### Finding a target formation energy among crystals that contain tungsten

We search 11 crystals that contain tungsten for a formation energy of −0.54 eV/atom, within 0.10 eV/atom, running r2SCAN in VASP on a single candidate at each step.

Earlier calculations provide the following values of the mean nearest-neighbour distance for the candidates.

```
candidate	structure	mean nearest-neighbour distance (Å)
HfTiWSi6	P2	2.55
CdWSe4	Pnc2	2.52
WSiGe	Amm2	2.62
Sr2MgWO6	I4/m	2.08
CaW2O6	P-31m	2.02
TaNbWC3	P3m1	2.21
TiW2N3	I4/mmm	2.10
Cr5W2N7	P-6m2	2.06
LuWO4	Cmmm	2.00
WMo	R-3m	2.71
W2B	I4/mcm	2.38
```

The choice follows a trend in earlier results for crystals that contain tungsten: where the mean nearest-neighbour distance is larger, the formation energy is mostly higher as well. First, we calculate HfTiWSi6 and obtain −0.42 eV/atom. Since the value is too high, the next choice is CdWSe4, with a smaller mean nearest-neighbour distance of 2.52 Å. The calculation returns −0.25 eV/atom. Contrary to the rule of thumb, CdWSe4 lands further from the target, which shows that the mean nearest-neighbour distance is not the only factor. We continue. To bring the result down toward the target, we choose a smaller mean nearest-neighbour distance: TaNbWC3 with 2.21 Å, giving −0.40 eV/atom. To bring the result down toward the target, we choose a smaller mean nearest-neighbour distance: TiW2N3 with 2.10 Å, giving −0.59 eV/atom. This crystal matches the target of −0.54 eV/atom, so no further candidate is needed.